Tuning of the work function of MnCrTe2 (P-3m1) by thickness of a film with (10-10) faces

For MnCrTe2 (P-3m1), the thickness of a film with (10-10) faces giving a work function of 4.426 eV within 0.003 eV is located with PBE calculations in SIESTA. The calculations were based on structures previously relaxed with PBEsol. The settings available for runs are limited to 3.5, 7.1, 10.6 and 14.2 Å.

At 3.5 Å, a value of 4.247 eV is obtained. The opening run at the outermost setting gave too low a value. The search was accordingly continued on the only side left, with 7.1 Å, for which 4.353 eV was obtained. The direction was right, but the change was too small. At 14.2 Å, further on, 4.432 eV is obtained. Since the target falls between the values at 7.1 Å and 14.2 Å, a run at 10.6 Å follows, yielding 4.425 eV. This result lies within the tolerance of the target value, so no further runs were made.

Listed below are all of the runs mentioned, in the order in which they were performed.

| thickness (Å) | work function (eV) |
|---|---|
| 3.5 | 4.247 |
| 7.1 | 4.353 |
| 14.2 | 4.432 |
| 10.6 | 4.425 |